Which of 11 crystals that contain lithium has an elastic constant C13 of 20.9 GPa, within 3.0 GPa? The elastic constant C13 is calculated for one candidate at a time with PBEsol in the unnamed plane-wave code.

Before the search starts, the formation energy of the candidates is already available from earlier calculations. The values are collected here.

```
candidate	structure	formation energy (eV/atom)
Sr3LiAsO6	R-3c	-2.442
LiCu2	CdI2 type	0.008
Li2WSiO6	P4/m	-2.272
Li2NbVO6	P4/m	-2.351
Li3BiTe3	R3c	-0.649
LiScO2	P4_12_12	-2.902
Na2LiCuS2	P-6m2	-0.918
Li2TaNbO6	R-3	-2.678
CaLi2	P6_3/mmc	-0.020
Li4CuF5	I4/mmm	-2.463
LiNbF3	P6_3/mmc	-2.014
```

For crystals that contain lithium, earlier results suggest that the formation energy and the elastic constant C13 mostly move in opposite directions. Candidates with a higher formation energy are therefore expected to have a lower elastic constant C13.

1. The first candidate is Sr3LiAsO6, with an elastic constant C13 of 49.0 GPa.
2. Because the last result exceeds the target, LiNbF3 is taken next for its higher formation energy of -2.014 eV/atom. Its result is 39.4 GPa.
3. Joining the last two results by a straight line gives a formation energy of roughly -1.189 eV/atom for the target. The nearest candidate left is Na2LiCuS2 (-0.918 eV/atom), and it gives 19.3 GPa.

The deviation is within the tolerance. The crystal sought has therefore been found after three runs.